Goal: among 12 films that contain cadmium, a crystal with a surface energy of 0.758 J/m² (within 0.030 J/m²). Each candidate was run singly with PBE in GPAW.

For each candidate the mean nearest-neighbour distance had been calculated before. The table gives these values.

| candidate | crystal structure | film | mean nearest-neighbour distance (Å) |
|---|---|---|---|
| ZnCdSe2(11-20) | R3m | 6.3 Å | 2.487 |
| Mg4CdO5(010) | Immm | 4.4 Å | 2.144 |
| MgZn2CdO4(11-20) | P3m1 | 6.7 Å | 1.955 |
| Cd2TeSe(11-20) | P3m1 | 11.3 Å | 2.687 |
| MgCd2Te3(11-20) | P3m1 | 7.0 Å | 2.789 |
| ZnCd2Se3(100) | I-4m2 | 8.5 Å | 2.537 |
| CdSn2Te2Se(010) | P2_1/m | 4.4 Å | 2.823 |
| CaCd2P2(11-20) | P-3m1 | 6.5 Å | 2.669 |
| BaCdSbF(100) | P4/nmm | 9.3 Å | 2.729 |
| CdGeAs2(110) | I-42d | 8.6 Å | 2.495 |
| CdCu2(110) | I4/mmm | 10.9 Å | 2.569 |
| CdTe(10-10) | wurtzite | 8.1 Å | 2.783 |

Among films that contain cadmium, a larger mean nearest-neighbour distance had mostly gone with a lower surface energy in earlier results. The search was steered by this.

1. A first calculation on CdCu2(110) gave a surface energy of 0.973 J/m².
2. Since the value was too high, the next candidate needed a larger mean nearest-neighbour distance. CdTe(10-10), at 2.783 Å, was run and gave 0.176 J/m².
3. From a straight line through the last two points, the target lay at a mean nearest-neighbour distance of about 2.627 Å. CaCd2P2(11-20), at 2.669 Å, was the closest match left, and it gave 0.748 J/m².

Its result lay within the tolerance, so this was the crystal looked for. The search ended after three runs.